Task: find the share of Cd replaced by Zn at which the volume per atom of Cd2TeSe (P-4m2) reaches 29.49 Å³, within 0.30 Å³. Calculations with PBE in VASP 6.6.1 answer this. At 0, 25, 50, 75 and 100 % a run is possible, and at no other setting.

At 0 %, the first result is 32.94 Å³. Already at an end of the range, the first run gave a value that is too high. That leaves settings on one side only. Next is 25 %, which gives 31.19 Å³. A straight line through the last two runs reaches the target near 49 %. The nearest available setting is 50 %, which gives 29.59 Å³. That is within the tolerance of the target, so the search ends.